### Target in-plane stress of Si3Ge7 (R3m): scan over biaxial strain in the (10-10) plane

The question was at which biaxial strain in the (10-10) plane the in-plane stress of Si3Ge7 (R3m) would come to −2.69 GPa, with a tolerance of 0.30 GPa. Calculations with PBE in GPAW were used to answer it. Runs could be carried out only at -1.6, -0.8, +0.8 and +1.6 %.

The search began with a run at −0.8 % and a result of −1.31 GPa. The value at that point was too high. Since more stretching needs more tensile stress, the next run used −1.6 %, which gave −2.69 GPa. This met the requirement, and no further runs were made.